Screening crystals that contain molybdenum for a target volume per atom

Of 14 crystals that contain molybdenum, which reaches a volume per atom of 18.337 Å³ (tolerance 0.100 Å³)? Each candidate is calculated in turn with r2SCAN+D3(BJ) in VASP. The mean atomic mass is already known for each candidate:

<table>
<tr><th>candidate</th><th>structure</th><th>mean atomic mass (u)</th></tr>
<tr><td>Mo3SnS8</td><td>P-6m2</td><td>55.3</td></tr>
<tr><td>Ti2WMoSe8</td><td>P-6m2</td><td>83.9</td></tr>
<tr><td>W2Mo2Se7S</td><td>P3m1</td><td>95.4</td></tr>
<tr><td>MoO2</td><td>R3m</td><td>42.6</td></tr>
<tr><td>WMo2Te3Se3</td><td>Cm</td><td>110.6</td></tr>
<tr><td>TaNbMo2S8</td><td>Pm</td><td>60.2</td></tr>
<tr><td>Mo2TeSe3</td><td>P3m1</td><td>92.7</td></tr>
<tr><td>NbWMoS6</td><td>Cm</td><td>62.8</td></tr>
<tr><td>MoTeS</td><td>R3m</td><td>85.2</td></tr>
<tr><td>Mo2Se3S</td><td>P2/m</td><td>76.8</td></tr>
<tr><td>MoSn3S8</td><td>P-6m2</td><td>59.0</td></tr>
<tr><td>MoS2</td><td>P2_1/m</td><td>53.4</td></tr>
<tr><td>W3MoTe2S6</td><td>Pm</td><td>91.3</td></tr>
<tr><td>W3MoTe2Se2S4</td><td>Pm</td><td>99.1</td></tr>
</table>

Among crystals that contain molybdenum, those with a higher mean atomic mass have mostly had a larger volume per atom in earlier results. The choice follows this trend. The first candidate, Ti2WMoSe8, gives 21.224 Å³. Since the value is above the target, NbWMoS6 follows, with its lower mean atomic mass of 62.8 u. It gives 18.191 Å³. A higher mean atomic mass should raise the result. Candidate Mo2Se3S (76.8 u) gives 19.822 Å³. End of search, three runs in total. By the results and the rule used to choose candidates, the mean atomic mass sought lies between 62.8 u and 76.8 u. No untried candidate has a mean atomic mass in this window. Closest: NbWMoS6, with 18.191 Å³.